Question: which of 15 crystals of space group P-1 has a band gap of 3.548 eV, within 0.100 eV? Band gap was calculated one candidate at a time with LDA in VASP. Known mean nearest-neighbour distances from earlier calculations, per candidate:

| candidate | mean nearest-neighbour distance (Å) |
|---|---|
| Ca4HfSn3O12 | 2.100 |
| HfWSiGeO8 | 1.839 |
| RuP4 | 2.203 |
| VCdBiO6 | 1.894 |
| WSe3 | 2.391 |
| HfGeSn2O8 | 1.954 |
| VCdAsO6 | 1.798 |
| Sn3Se2S4 | 2.590 |
| Al5Cu2 | 2.538 |
| Ca4Hf3SnO12 | 2.102 |
| HfSiGeSnO8 | 1.852 |
| ZrHfSiGeO8 | 1.859 |
| Pb2SeS | 2.952 |
| Si5Pb | 2.377 |
| CsZnBAs2O8 | 1.716 |

For crystals of space group P-1, previous results show a trend: larger mean nearest-neighbour distance, mostly smaller band gap. The choice of candidates follows it.

1. The calculated band gap of HfSiGeSnO8, the first candidate, is 2.323 eV.
2. That is below target. Next is CsZnBAs2O8, with a smaller mean nearest-neighbour distance of 1.716 Å. Result: 3.582 eV.

That is close enough to 3.548 eV to be within the tolerance, so this crystal is the one sought.